We look for the biaxial strain in the (001) plane that brings the volume per atom of MnFeNi5Pt (Pmmm) to 10.917 Å³ (tolerance 0.030 Å³), using PBEsol in the unnamed code. Runs are possible only at -4.5, -3, -1.5 and 0 %.

We start at 0 % and get 11.420 Å³.

Because stretching a crystal usually gives it more volume, a value that is too high calls for a step toward −3 %. That run yields 11.042 Å³.

The last two runs, joined by a straight line, point to about −4.0 %. The next run, at −4.5 %, the nearest available setting, gives 10.904 Å³.

This meets the target: at −4.5 %, the value is 10.904 Å³, after three runs.